# Searching among crystals that contain strontium for a particular formation energy

I had 11 crystals that contain strontium and wanted one with a formation energy of −0.595 eV/atom, give or take 0.100 eV/atom. Using LDA in SIESTA 5.4.2, I calculated the formation energy for one candidate after another.

The table below lists the volume per atom for every candidate, taken from earlier calculations.

```
candidate          structure  volume per atom (Å³)
SrZrO3      cubic perovskite                 13.78
SrGe2              CdI2 type                 24.20
SrCN2                   R-3m                 16.36
SrHfBi2Sb4            P4/mmm                 26.95
Sr2NbRuO6             P4/mcc                 12.13
BaSrHf2O6               Imm2                 13.56
SrFePbBi              I4/mmm                 25.83
SrIrAs              P6_3/mmc                 22.12
Sr2LiReO6               I4/m                 11.51
Ba3SrCl8               Pm-3m                 29.33
SrBiNO2               I4/mcm                 14.76
```

Among crystals that contain strontium, earlier results suggest that a larger volume per atom mostly goes with a higher formation energy. That gave me a way to choose.

I started with Sr2NbRuO6, which gives −2.939 eV/atom.

That is too low, so next comes a crystal with a larger volume per atom: SrGe2, with 24.20 Å³. It gives −0.628 eV/atom.

This crystal fits the target of −0.595 eV/atom, and I stopped there after two runs.